The target is an in-plane stress of -3.093 GPa ± 0.700 GPa for Ti8Al4CN3 (P-3m1). The biaxial strain in the (0001) plane is varied and each setting is evaluated with r2SCAN in VASP. Calculations are available only at the following settings: -2, -1, +1 and +2 %.

The search starts at +1 %, giving 3.249 GPa. The current value is too high. Since more stretching needs more tensile stress, the next run uses -2 % and gives -7.594 GPa. Taking the last two results as linear gives about -0.8 % for the target. The nearest available setting is -1 %, with -3.578 GPa. This agrees with the target within the tolerance. The search ends after three runs.

The complete run sequence, in order of execution, is given below.

| strain (%) | in-plane stress (GPa) |
|---|---|
| 1 | 3.249 |
| -2 | -7.594 |
| -1 | -3.578 |